**Finding the biaxial strain in the (11-20) plane that gives CrTe (NiAs type) the wanted strain normal to the plane**

The question addressed here is at which biaxial strain in the (11-20) plane the strain normal to the plane of CrTe (NiAs type) reaches -1.5 %, within 0.1 %, and calculations with GPAW at the PBEsol level are used to answer it. In practice this question can only be addressed at -2.4, -1.2, +1.2 and +2.4 %, since these are the only settings at which runs are possible.

The opening run is made at -2.4 % and returns 1.3 %. The result so far was too high, and since a crystal that is stretched in a plane usually gets thinner across it, the next run used +1.2 %, which gave -0.8 %. Linear estimation from the two most recent results places the target near +2.4 %. The closest setting on offer is +2.4 %, where the result is -1.5 %. As this result falls within the tolerance around the target of -1.5 %, the search stopped at this point.